Dependence of the Fermi velocity of CoSe (NiAs type) on the pressure and choice of a working point

For CoSe (NiAs type), the pressure is to be found at which the Fermi velocity comes to 3.401 ×10⁵ m/s ± 0.005 ×10⁵ m/s. Each setting is calculated with PBE in GPAW. The possible settings for a run are limited to 0, 1.5, 3 and 6 GPa, so the answer has to be found among these values.

Starting at 0 GPa, the result is 3.369 ×10⁵ m/s. At the outer end of the range, the first run fell short of the target. This leaves one direction open, and the protocol continues with 3 GPa. The value obtained there is 3.428 ×10⁵ m/s. From the last two results a linear estimate of 1.6 GPa follows. The nearest available setting to this is 1.5 GPa, which gives 3.399 ×10⁵ m/s. The result lies close enough to the target of 3.401 ×10⁵ m/s, and the search stops after three runs.